For Si (diamond), the share of Si replaced by Ge is to be found at which the mean nearest-neighbour distance equals 2.3678 Å to within 0.0030 Å. The question is answered by calculations with WC, using SIESTA. No settings other than 0, 12.5, 50, 75 and 100 % were considered in the calculations.

The value obtained in the first run, at 100 %, is 2.4807 Å. The extreme setting used first gave too high a value. Consequently, only the settings on one side were left to be tried, and the run with 50 % followed, yielding 2.4167 Å. By a linear estimate from the last two runs, the target lies at about 12 %. The run is made at the nearest available setting, 12.5 %, and gives 2.3737 Å. The last step went the right way but not far enough, so 0 %, further on, is taken next. It gives 2.3660 Å. This value lies within the tolerance, so the search was concluded after four runs.

For reference, all runs are collected below in the order in which they were performed.

```
share replaced (%)  mean nearest-neighbour distance (Å)
100                                              2.4807
50                                               2.4167
12.5                                             2.3737
0                                                2.3660
```